Tuning the volume per atom of MgF2 (rutile) by biaxial strain in the (001) plane

Which biaxial strain in the (001) plane gives MgF2 (rutile) a volume per atom of 10.41 Å³, within 0.03 Å³? Runs with PBEsol in VASP are used to find it. Runs are available only at -3.6, -2.4, -1.2 and 0 %.

Starting at 0 %, the calculation gives 10.89 Å³.

So far the result is too high. Because stretching a crystal usually gives it more volume, the search moved to -2.4 %. That run gave 10.55 Å³.

A linear estimate from the last two runs puts the target near -3.4 %. The closest setting is -3.6 %, which gives 10.39 Å³.

No further runs are needed. The tolerance is met.

All runs are listed below in the order they were made.

| strain (%) | volume per atom (Å³) |
|---|---|
| 0 | 10.89 |
| -2.4 | 10.55 |
| -3.6 | 10.39 |